The problem is to find the biaxial strain in the (110) plane at which the strain normal to the plane of Rb3Ca2Cl7 (I4/mmm) reaches 0.9 %, within 0.2 %. Calculations with PBEsol in VASP are used to answer it. The search is restricted to the settings at which runs can be performed, namely -2, -1, +1 and +2 %.

A first calculation at +1 % gives a value of −0.9 %. We know from physics that a crystal that is stretched in a plane usually gets thinner across it. With the present value too low, the appropriate next setting is −1 %, and the calculation there gives 0.9 %. The result is within the tolerance, so the target of 0.9 % is met and no further runs are needed.